To find which of 9 crystals of space group Cmmm that contain ruthenium reaches a density of states near the Fermi level of 0.84 states/eV per atom within 0.02 states/eV per atom, we ran PBEsol calculations in the unnamed code, one candidate at a time. Each candidate's mean nearest-neighbour distance had been calculated earlier. These values are given below.

```
candidate	mean nearest-neighbour distance (Å)
Al7Ru	2.73
CuRuMo2	2.66
Al3NiRu2	2.52
RuWO4	1.96
Al5Co2Ru3	2.49
IrRuO4	1.94
Nb2CuRu	2.74
Ta2CuRu	2.73
Al3CuRu2	2.53
```

For crystals of space group Cmmm that contain ruthenium, earlier results indicated that the density of states near the Fermi level is mostly higher where the mean nearest-neighbour distance is larger. The choice was guided by this.

A first calculation for Al7Ru gave 0.47 states/eV per atom.

This was too low, so a crystal with a larger mean nearest-neighbour distance came next: Nb2CuRu, whose mean nearest-neighbour distance is 2.74 Å. It gave 0.85 states/eV per atom.

This crystal met 0.84 states/eV per atom, which ended the search after two runs.